The question is this. At which biaxial strain in the (001) plane does the band gap of Cd4SeS3 (Cm) reach 0.843 eV, within 0.005 eV? We answer it with calculations using PBE in GPAW. The available settings are limited to -4.5, -3, -1.5 and 0 %. Other settings cannot be computed.

At 0 %, the starting point, the value comes out as 0.858 eV. The first setting tried was the outermost one available. The value it produced was too high. Only one direction is left open. The next run uses -3 % and returns 0.805 eV. From the last two points, a straight line predicts the target at roughly -0.8 %. At -1.5 %, the nearest available setting, we get 0.840 eV. The result lies within the tolerance, so no further runs are needed.